Search over pressure for a target density of AlGaB2N4 (R3m)

For AlGaB2N4 (R3m), the pressure is varied until the density comes to 4.479 g/cm³ within 0.007 g/cm³. Method: PBEsol, program: VASP. Runs are possible only at the following settings: 0, 3, 6 and 9 GPa.

A first run at 0 GPa gives 4.330 g/cm³. Because pressure raises the density, and the value obtained so far is too low, the search was moved to 6 GPa. This run gave 4.431 g/cm³. The linear estimate is about 8.9 GPa. Nearest setting: 9 GPa. Result: 4.479 g/cm³. This falls within the tolerance, so no further settings were tried.